The aim is to find the pressure at which TiTaCN (R3m) has a lattice parameter a of 3.072 Å, within 0.001 Å. The lattice parameter a is calculated with SevenNet-l3i5 in SevenNet. The available settings are limited to 0, 2, 4 and 6 GPa.

We start at 0 GPa, which gives 3.095 Å. So far the value is too high. The next setting, 4 GPa, is chosen on the side indicated by the fact that pressure usually shortens the lattice parameters, and it gives 3.079 Å. The last two runs, joined by a straight line, point to about 5.8 GPa. At 6 GPa, the nearest available setting, the result is 3.072 Å. With this result inside the tolerance, the search is complete after three runs.